For 9 crystals of 5 elements I look for a transverse speed of sound of 3.88 km/s, allowing 0.09 km/s. The transverse speed of sound is calculated in MACE 0.3.16 with MACE-MPA-0+D3(BJ), one candidate after another. I list the volume per atom of each candidate as found in earlier calculations.

| candidate | volume per atom (Å³) |
|---|---|
| Cd2Bi2BrClO4 (Pm) | 19.62 |
| MgZn5Hg2Te4S4 (P1) | 25.53 |
| Ba2SrZrTi2O9 (P-3m1) | 13.32 |
| Y2ScCu2AgO6 (C2) | 15.01 |
| BaSrHfTiO6 (Pmmm) | 13.36 |
| SiGe2PbN4O2 (P1) | 14.49 |
| Mg3ZnSi2Sn2O12 (R3) | 10.19 |
| ZrHfSiGeO8 (I-4) | 10.26 |
| YScSiGeO7 (P1) | 12.78 |

For crystals of 5 elements, earlier results show that a lower transverse speed of sound mostly comes with a larger volume per atom. This guides my choice among the candidates.

I start with ZrHfSiGeO8 and obtain 3.75 km/s. To bring the value up I take Mg3ZnSi2Sn2O12, whose volume per atom of 10.19 Å³ is smaller. It yields 3.88 km/s. With this result the crystal matches the target, and I stop.